Screening crystals that contain sulfur for a target effective hole mass

We search 9 crystals that contain sulfur for an effective hole mass of 0.677 mₑ, allowing 0.070 mₑ. The candidates are calculated one after another with r2SCAN, using VASP. Before these calculations, the structures had been relaxed with HSE06+D3. We begin from earlier calculations, which give the following band gap for the candidates.

```
candidate            band gap (eV)
WS2 (R3m)                    1.279
H4CSN2 (P-42_1m)             4.057
Bi3Sb3Te3Se4S2 (P1)          0.913
H3C4S3N (P2_1/c)             0.812
SO2 (Aea2)                   3.220
Bi2TeSeS (C2/m)              0.636
Sb6Te3Se4S2 (P-1)            0.893
CS2 (Pbcn)                   3.389
Bi6Te3Se4S2 (P-1)            1.292
```

For crystals that contain sulfur, earlier results show that band gap and effective hole mass mostly rise together: a larger band gap usually means a larger effective hole mass. The choice follows from this. Our first choice is Sb6Te3Se4S2, and its effective hole mass is 0.425 mₑ. Too low. A larger band gap should help, so the next candidate is Bi6Te3Se4S2, with a band gap of 1.292 eV. It gives 0.749 mₑ. The linear estimate from the last two results is a band gap of about 1.203 eV. Of the crystals left, WS2, at 1.279 eV, is nearest, and it gives 0.709 mₑ. This crystal meets the target of 0.677 mₑ within the tolerance, so it is the one we wanted.